I looked for the share of B replaced by Ga at which the density of InBSb2 (P3m1) comes to 5.988 g/cm³, within 0.020 g/cm³, using LDA in SIESTA 5.4.2. Settings other than 0, 25, 50, 75 and 100 % cannot be run.

At 100 %, the first run gives 5.750 g/cm³. With the first run at the limit of the range giving a value that was too low, every remaining setting lies on one side of it. Next in line was 75 %, which gave 5.838 g/cm³. A straight line through the last two runs reaches the target at about 32 %. The nearest available setting is 25 %, which gives 6.002 g/cm³. That is within the tolerance of the target, so the search ends here.

For reference, the full list of runs, oldest first:

```
share replaced (%)	density (g/cm³)
100	5.750
75	5.838
25	6.002
```